Calculations with PBEsol in VASP 6.6.1 were made one candidate at a time to find which of 8 crystals of space group I4_1md that contain oxygen had a net spin moment per atom of 0.504 μB, with a tolerance of 0.010 μB. The volume per atom of each candidate was known from earlier calculations and is listed in the following table.

| candidate | volume per atom (Å³) |
|---|---|
| V2TeO2 | 15.2 |
| TiVO4 | 10.0 |
| HfVO4 | 11.0 |
| MnCr2O4 | 10.3 |
| V2SeO2 | 14.3 |
| TiTaO4 | 11.1 |
| V2SO2 | 14.1 |
| NbVO4 | 10.8 |

Among crystals of space group I4_1md that contain oxygen, a larger volume per atom had mostly gone with a larger net spin moment per atom in earlier results. The choice of candidates followed this trend.

The search began with MnCr2O4, which gave 0.000 μB. Too low a value led to V2SeO2, whose volume per atom of 14.3 Å³ was larger. The calculation gave 0.476 μB. As the value was below the target, V2TeO2 was calculated next, having a larger volume per atom, 15.2 Å³. It gave 0.564 μB. After three runs, the search was brought to a close with no crystal found. The results gathered up to that point, read according to the guiding rule, placed the volume per atom of the sought crystal between 14.3 Å³ and 15.2 Å³. No remaining candidate had a value in that interval, and the closest result had been 0.476 μB for V2SeO2.